Finding the share of I replaced by Te at which La2GeI2 (R-3m) reached the lattice parameter c we wanted

We used VASP 6.6.1 with rev-vdW-DF2 to work out which share of I replaced by Te gave La2GeI2 (R-3m) a lattice parameter c of 32.4100 Å, allowing 0.0030 Å either way. Only the settings 0, 7.14, 12.5 and 25 % are admissible for the calculations.

Our first try was at 25 %, which came out at 32.4246 Å. That first run, at the outermost setting, gave a value that was too high. Nothing lay past it, so we went the other way to 12.5 %, and the result was 32.4105 Å. That fell inside the tolerance, and we were done after two runs.